In this exercise we look among 9 crystals that contain silver for one with a band gap of 0.79 eV, within 0.04 eV. The band gap is calculated for one candidate at a time with revTPSS in VASP. The crystal structures used here had been relaxed beforehand with HSE06. Below you find the mean atomic mass of each candidate, taken as known before the search starts.

| candidate | structure | mean atomic mass (u) |
|---|---|---|
| CuAgHgSiS4 | I-4 | 66.0 |
| LaAlAg2O4 | C2/m | 55.7 |
| Ag2SiSe3 | Cmc2_1 | 80.1 |
| InCoAgSe3 | Cm | 86.4 |
| MgCuAgSiS4 | I-4 | 44.0 |
| Ba2AgSbO6 | I4/m | 60.0 |
| MgInAgSe3 | Cm | 80.7 |
| ZnCuAgSiS4 | I-4 | 49.1 |
| Ag2GeS3 | Cmc2_1 | 64.1 |

Earlier results for crystals that contain silver show that those with a higher mean atomic mass mostly have a smaller band gap, and we use this to guide the choice of candidates. As a first candidate we take MgCuAgSiS4, which gives 1.60 eV. The result lies above the target. Following the rule of thumb, we pick a crystal whose mean atomic mass is higher, namely CuAgHgSiS4 (66.0 u), and obtain 0.49 eV. A straight line through the last two results puts the target at a mean atomic mass of about 60.1 u. Nearest remaining: Ba2AgSbO6 (60.0 u), which gives 1.05 eV. From the last two results, a linear estimate gives a mean atomic mass of roughly 62.8 u. Among the candidates left, Ag2GeS3 is nearest with 64.1 u. The result is 0.77 eV. This matches the target of 0.79 eV, so the search stops after four runs.